At which biaxial strain in the (11-20) plane does the band gap of CuScO2 (R-3m) come to 3.61 eV, within 0.01 eV? I settle this with HSE06 calculations in VASP 6.6.1. I can run the calculations only at the following settings: 0, +1.5, +3 and +4.5 %.

Run 1 is at 0 %. It gives 3.66 eV. The first run, at the extreme end of the available settings, gave a result that was too high, so only the settings on one side of it remain. I continue with +1.5 %, which gives 3.64 eV. The last step went the right way, but not far enough. I go on to +4.5 % and obtain 3.49 eV. Between +1.5 % and +4.5 % the target is crossed, so I choose +3 % next. The result is 3.61 eV. That meets the target of 3.61 eV within the tolerance, and the search ends after four runs.